Among 15 crystals that contain lead, one with a formation energy of -1.66 eV/atom (tolerance 0.10 eV/atom) is sought. Each candidate is calculated separately, PBEsol in CP2K.

From earlier calculations, the volume per atom of each candidate is known:

| candidate | volume per atom (Å³) |
|---|---|
| TiSnPb2O6 (I4mm) | 13.25 |
| Sn2Pb3Te4Se (R3m) | 32.74 |
| VPbSbN (P3m1) | 20.33 |
| HfTiPb2O6 (Pmm2) | 13.38 |
| SnPbSbN (P3m1) | 24.23 |
| LaNbPb2O6 (P4/mmm) | 16.27 |
| SrZr2PbO6 (Amm2) | 14.50 |
| BaTi2PbS6 (P4/mmm) | 21.58 |
| Ge3Sn2Pb7 (P3m1) | 36.80 |
| SiPb3 (P3m1) | 36.82 |
| SnPb4Te5 (I4/mmm) | 34.15 |
| Cd3PbSe4 (Pm-3m) | 24.38 |
| MoPbO3 (cubic perovskite) | 12.88 |
| PbB2C2 (I4/mcm) | 12.50 |
| Si5Ge6Pb (P3m1) | 23.43 |

For crystals that contain lead, earlier results link volume per atom and formation energy: where the volume per atom is larger, the formation energy is mostly higher as well. This sets the order of the search.

SnPb4Te5 is calculated first and gives -0.37 eV/atom.

Too high. SnPbSbN, whose volume per atom is 24.23 Å³, is smaller in volume per atom and gives 0.18 eV/atom.

The rule of thumb fails for SnPbSbN: its result moved away from the target. So volume per atom is not the only factor. The search goes on. To bring the value down, MoPbO3 is chosen for its smaller volume per atom (12.88 Å³). Result: -1.64 eV/atom.

That is within the tolerance around the target of -1.66 eV/atom, so this crystal is the answer. The search took three runs.